The runs below search 10 crystals that contain vanadium for one with an elastic constant C11 of 230 GPa, within 10 GPa. Candidates are taken in turn, and each is calculated with PET-OMat-S in UPET. For each candidate, the formation energy is already available from earlier calculations and is collected in the table that follows.

```
candidate           formation energy (eV/atom)
Ta2VMo3 (P4/mmm)                        -0.131
Hf2Nb2VN5 (I4/mmm)                      -1.285
VAu7 (Fm-3m)                             0.056
NbVN2 (P3m1)                            -0.810
VSiGe (P4/nmm)                          -0.243
NbVSi2 (R-3m)                           -0.115
Ta2NbVSi2 (P3m1)                         0.026
Ti2Ta2VN5 (P-6m2)                       -1.317
Hf3V2CN4 (R-3m)                         -1.365
VMoC (I-4m2)                            -0.245
```

For crystals that contain vanadium, earlier results show that the formation energy and the elastic constant C11 mostly move in opposite directions, with a higher formation energy usually meaning a lower elastic constant C11. This pattern guided which candidates were tried.

The first candidate is NbVN2, which gives 245 GPa. To bring the value down, the search turns to VMoC, which has a higher formation energy of -0.245 eV/atom. Its result is 470 GPa. With VMoC, the result moved the wrong way despite the rule of thumb, so other factors besides the formation energy play a part. The search is continued. Since the value lies above the target, the search moves to a higher formation energy and takes VAu7 (0.056 eV/atom), which yields 144 GPa. A straight line through the last two results puts the target at a formation energy of about -0.023 eV/atom. Of the candidates left, Ta2NbVSi2 comes closest, with 0.026 eV/atom, and gives 218 GPa. The value falls short, so NbVSi2 is calculated next, as its formation energy of -0.115 eV/atom is lower. This gives 226 GPa. The target is met by NbVSi2, with 226 GPa. This took five runs in all.